**Strain along [010] under uniaxial stress needed for a chosen density in NbMoAs4 (Cm)**

We look for the strain along [010] under uniaxial stress at which NbMoAs4 (Cm) has a density of 7.578 g/cm³. A deviation of up to 0.010 g/cm³ is accepted. Each run is a PET-MAD-S 1.6 calculation with UPET. Runs are only possible at -1.2, 0, +1.2 and +2.4 %.

At +2.4 %, the first calculation gives 7.499 g/cm³.

So far the result is too low. From physics, stretching a crystal usually lowers its density. The next setting is chosen on the side this points to. +1.2 % gives 7.546 g/cm³.

The last two runs suggest, by a straight line, a setting of about +0.4 %. The closest we can use is 0 %. It gives 7.599 g/cm³.

0 % and +1.2 % are neighbours among the available settings. Their results bracket the target of 7.578 g/cm³. Neither result is close enough. The better of the two is 0 %, which gives 7.599 g/cm³. On a straight line between them, the target would sit at about +0.5 %.

The runs above are summed up in the next table. Rows follow the order of the runs.

```
strain (%)  density (g/cm³)
2.4                   7.499
1.2                   7.546
0                     7.599
```